Mean nearest-neighbour distance of BAs (zinc blende) as a function of biaxial strain in the (001) plane

The aim is to find the biaxial strain in the (001) plane at which BAs (zinc blende) has a mean nearest-neighbour distance of 2.080 Å, within 0.001 Å. The mean nearest-neighbour distance is calculated with PBE in VASP. Calculations are available only at -0.5, 0, +0.5 and +1 %.

The search begins at +0.5 %, with a result of 2.091 Å. It is known that stretching a crystal usually moves its atoms apart. With the value so far too high, the search moves to 0 %, which yields 2.086 Å. From a linear estimate through the last two points, the target lies at about −0.60 %. The run at the nearest available setting, −0.5 %, gives 2.080 Å. This run is within the tolerance, and the search concludes after three runs.